Which of 13 crystals of space group C2/m reaches a band gap of 6.360 eV, within 0.200 eV? We compute candidates one by one using mBJ in VASP. We take structures that were relaxed beforehand with PBE, not with the method of these calculations. Each candidate comes with a known mean atomic mass, as follows:

```
candidate	mean atomic mass (u)
In2Si2O7	36.2
Sr2MgB2O6	28.8
NaCrO2	26.7
AlIn2Cu3O6	45.3
AlGa2Cu3O6	37.8
SiGeSn2O8	38.8
Ga2O3	37.5
TaSbO5	54.7
Al2O3	20.4
SiGe3O8	31.2
In2O3	55.5
CdSnO3	55.8
CsLi2AuS2	68.0
```

For crystals of space group C2/m, earlier results link a higher mean atomic mass to a smaller band gap in most cases. That guides which candidate comes next.

The calculation for AlIn2Cu3O6, our first pick, gives 0.857 eV.

We need a higher value and turn to Al2O3, with a lower mean atomic mass of 20.4 u. It returns 6.321 eV.

That matches 6.360 eV, and the search ends with this crystal after two runs.